### Selecting a crystal from crystals of space group R32 by its Debye temperature

Here 11 crystals of space group R32 are screened for a Debye temperature of 342.46 K, within 20.00 K. The Debye temperature of each candidate is computed separately with SevenNet-l3i5+D3(BJ) in SevenNet.

The candidates and their known mean atomic masses are listed below.

```
candidate  mean atomic mass (u)
ScIn3O6                   48.54
Mg2SiCO6                  18.47
ScAlO3                    23.99
YGaO3                     41.33
AlInO3                    37.96
GaInS3                    56.14
Sr2SiCO6                  31.13
AlGaO3                    28.94
CdSnO3                    55.82
YInO3                     50.34
ZnCdC2O6                  29.78
```

Earlier results for crystals of space group R32 point to a relation between mean atomic mass and Debye temperature. A higher mean atomic mass mostly comes with a lower Debye temperature. The search is guided by this relation. The first candidate is AlInO3. Its Debye temperature comes out as 581.67 K. The result is above the target. The next candidate, GaInS3, has a higher mean atomic mass of 56.14 u and gives 263.54 K. A straight line through the last two points indicates a mean atomic mass of about 51.63 u, and YInO3, whose mean atomic mass of 50.34 u is the nearest among the rest, returns 422.56 K. A straight line through the last two results puts the target at a mean atomic mass of about 53.26 u. Of the crystals left, CdSnO3 comes nearest (55.82 u) and gives 355.56 K. The target was 342.46 K, and this result lies within the tolerance. This crystal is therefore the one that was sought.